## Mean nearest-neighbour distance of GaInP2 (P3m1) as a function of biaxial strain in the (0001) plane

We want the biaxial strain in the (0001) plane at which GaInP2 (P3m1) has a mean nearest-neighbour distance of 2.452 Å, give or take 0.002 Å. I used MACE-MPA-0 in MACE 0.3.16 to find it. I can only run it at -3, -1.5, 0, +1.5 and +3 %.

Starting at +1.5 %, I got 2.476 Å. The current value is too high. The relevant fact here is that stretching a crystal usually moves its atoms apart. Following it, the next setting is 0 %. That run gives 2.463 Å.

A linear estimate through the last two runs points to about -1.3 %. -1.5 % is the nearest setting available, and it gives 2.451 Å. This one is within the tolerance. The search is finished.

Here are all the runs, in the order I made them.

| strain (%) | mean nearest-neighbour distance (Å) |
|---|---|
| 1.5 | 2.476 |
| 0 | 2.463 |
| -1.5 | 2.451 |